## How to screen crystals that contain gold for a target maximum atomic spin moment

In this example, the question is which of 12 crystals that contain gold has a maximum atomic spin moment of 1.4 μB, within 0.3 μB. We calculate the maximum atomic spin moment for one candidate at a time, using PBEsol in FLEUR MaX-R8.1.

Here is the density of states near the Fermi level of every candidate, taken from earlier calculations:

| candidate | structure | DOS within 0.2 eV of the Fermi level (states/eV per atom) |
|---|---|---|
| Gd2AuBi4 | P-4m2 | 0.6 |
| Ni3Au | Imm2 | 1.7 |
| Mn3Zn4Au | Cmmm | 0.6 |
| CoAu2Sn | Heusler | 1.2 |
| Mn2CoAuGe2 | P-6m2 | 0.8 |
| AlNi6Au | P4/mmm | 1.2 |
| EuAuSb | P6_3/mmc | 0.8 |
| InCoAu2Sn2 | Immm | 0.7 |
| Ni2AgAu | Pmm2 | 1.2 |
| Zn4CdCoAu2 | R-3m | 0.4 |
| Fe2Ni2AuPt3 | Pmm2 | 0.9 |
| Gd2AuSb4 | P-4m2 | 0.5 |

For crystals that contain gold, earlier results show a common pattern: when the density of states near the Fermi level is higher, the maximum atomic spin moment is mostly smaller. Let's use that to pick candidates.

We begin with Mn2CoAuGe2. Its calculated maximum atomic spin moment is 3.0 μB. The value lies above the target. A crystal with a higher density of states near the Fermi level is therefore next: Fe2Ni2AuPt3, whose density of states near the Fermi level is 0.9 states/eV per atom. It gives 3.1 μB. The result for Fe2Ni2AuPt3 moved away from the target, against the rule of thumb. So density of states near the Fermi level is not all that counts, and the search continues. Because the result is too high, we choose CoAu2Sn, whose density of states near the Fermi level of 1.2 states/eV per atom is higher. Its result is 1.4 μB. This is the crystal we were looking for, so the search is finished.